To find the biaxial strain in the (0001) plane at which Zn2SeS (P3m1) attains a volume per atom of 21.03 Å³, within 0.03 Å³, we performed a series of PBEsol calculations with SIESTA. Since runs are possible only at -0.8, 0, +0.8 and +1.6 %, the answer is restricted to these values.

The first calculation, at 0 %, gives 21.27 Å³. It is known that stretching a crystal usually gives it more volume. As the current result was too high, this pointed to −0.8 % as the next setting, and the run there gave 21.04 Å³. This is close enough to the target of 21.03 Å³ to fall within the tolerance, which ended the search.